Which of 12 crystals of four elements has a minimum direct gap of 0.45 eV, to within 0.10 eV? Calculations with PBEsol in VASP, one candidate at a time, answer this. We already have the formation energies of all the candidates from earlier work:

| candidate | structure | formation energy (eV/atom) |
|---|---|---|
| Mg2Hg2Te3Se | Fmm2 | −0.52 |
| NaScZr2O6 | P4/mmm | −2.92 |
| MgAl4PbO8 | F-43m | −2.65 |
| Ta2ZnCdO7 | Imma | −2.27 |
| Sr2HfGeO6 | Fm-3m | −2.97 |
| BaLa2HfO6 | R32 | −3.10 |
| Zr2HfSiO8 | R-3m | −3.08 |
| AlGa2P2N | Cm | −0.46 |
| Zr2GeSnO8 | P-4m2 | −2.49 |
| ScTaSi2O8 | I-4m2 | −3.06 |
| Rb2AgSbCl6 | Fm-3m | −1.29 |
| Cd4SiSnO8 | P2/m | −1.56 |

For crystals of four elements, previous results suggest that the minimum direct gap is usually smaller when the formation energy is higher. This steers the search. A first calculation, for ScTaSi2O8, yields a minimum direct gap of 3.94 eV. The result is too high. Choosing a higher formation energy, we take AlGa2P2N, whose formation energy is −0.46 eV/atom, and get 0.40 eV. This crystal is the one sought, which ends the search after two runs.